The task is to find which of 11 films with (010) faces has a maximum atomic spin moment of 0.9 μB, within 0.1 μB. Single-candidate runs with r2SCAN in the unnamed code are used. Lattice parameters and atomic positions come from an earlier relaxation with PBEsol.

Earlier calculations give the following values of the density of states near the Fermi level for the candidates.

```
candidate,crystal structure,film,DOS within 0.2 eV of the Fermi level (states/eV per atom)
Fe3CoNiPd(010),Cm,7.2 Å,0.76
FeNiB2(010),–,"7 Å, Fe at the surface",0.39
Fe2CoNi3B3(010),–,"8 Å, Co at the surface",0.48
Mn2Fe3Co5Ni5(010),–,"9 Å, Mn at the surface",0.85
HfVO4(010),–,"13 Å, O at the surface",0.17
GdY5(010),Amm2,3.6 Å,1.18
Mn2Fe2Co(010),Cm,3.6 Å,0.64
MnFeP2(010),Pmn2_1,15.5 Å,0.55
TiVO4(010),Pc,13.7 Å,0.16
CoNiB(010),Ima2,4.9 Å,0.66
CrW2MoN4(010),Cm,4.2 Å,0.32
```

For films with (010) faces, earlier results indicate that the maximum atomic spin moment is mostly larger when the density of states near the Fermi level is higher. This is used to select candidates.

Starting with CrW2MoN4(010) gives 1.4 μB. Since the result exceeds the target, the search turns to HfVO4(010), whose density of states near the Fermi level is lower, at 0.17 states/eV per atom. Its result is 0.9 μB. This meets the target within the tolerance, and the search among the crystals ends here.